# Searching over thickness of a film with (100) faces for a target ionisation energy in GeO2 (P4_2/mnm)

The aim here is to find the thickness of a film with (100) faces that gives GeO2 (P4_2/mnm) an ionisation energy of 8.60 eV, within 0.01 eV. I ran the calculations with PBEsol in GPAW. The available settings are 4.4, 6.6, 8.8 and 11.1 Å. No runs are possible between or beyond these values.

My first run was at 8.8 Å. It gave 8.44 eV.

The value is too low, and one run alone does not show the direction. A second run at 4.4 Å gave 8.60 eV. Since this lies within the tolerance, no further runs were needed. The search took two runs in total.